**Adjustment of biaxial strain in the (001) plane toward a set strain normal to the plane for LuAl6Cu6 (Immm)**

The strain normal to the plane of LuAl6Cu6 (Immm) was to be brought to 0.52 %, within 0.09 %, by choosing the biaxial strain in the (001) plane. Each run used PET-OMat-S in UPET. Runs were possible only at -1.6, -0.8, +0.8 and +1.6 %.

At +1.6 %, the first run gave -0.87 %. It is known that a crystal that is stretched in a plane usually gets thinner across it. Because the current value was too low, +0.8 % was chosen next. It gave -0.45 %. A linear estimate from the last two runs put the target near -1.05 %. The run at -0.8 %, the closest setting available, gave 0.47 %. The result fell inside the tolerance, so no further runs were made. The search took three runs.